### Searching crystals that contain selenium for a target formation energy

Which of 12 crystals that contain selenium has a formation energy of −1.02 eV/atom, within 0.03 eV/atom? The formation energy is calculated for one candidate at a time. The calculations use r2SCAN in VASP.

Each candidate comes with a known mean atomic mass. The values are listed here.

```
candidate    structure  mean atomic mass (u)
Ge4Te3Se            Cm                 94.04
Cd8Te7Se          Pmm2                116.97
GeSnTeSe            Cm                 99.48
WSe3            P4/ncc                105.19
Sn3SeS2          P-3m1                 83.20
Hg8Te7Se          Pmm2                161.06
Hg5Te4Se          Imm2                159.23
HfCu2HgSeS3         Cm                 85.17
Sr2CuSeO6         I4/m                 41.38
ZnSnPbSe3         P3m1                104.70
Cu2HgSiSe4       I-42m                 83.96
Al3GaTe3Se        Immm                 76.55
```

Among crystals that contain selenium, a higher mean atomic mass mostly goes with a higher formation energy. Earlier results show this. We use it to pick the next candidate.

1. Start with Hg5Te4Se. The calculation gives −0.20 eV/atom.
2. The value is too high. The next crystal, GeSnTeSe, has a lower mean atomic mass: 99.48 u. It gives −0.20 eV/atom.
3. The result is above the target. A crystal with a lower mean atomic mass is needed. Sr2CuSeO6 has a mean atomic mass of 41.38 u, and it gives −1.84 eV/atom.
4. A linear estimate from the last two results gives a mean atomic mass of about 70.43 u. Al3GaTe3Se is nearest among those left. Its mean atomic mass is 76.55 u, and it gives −0.28 eV/atom.

In all, four runs were made. None of them gave the wanted crystal. By the rule that guided the search, its mean atomic mass should be between 41.38 u and 76.55 u. No untried candidate has a mean atomic mass in that range. The closest value, −0.28 eV/atom, was found for Al3GaTe3Se.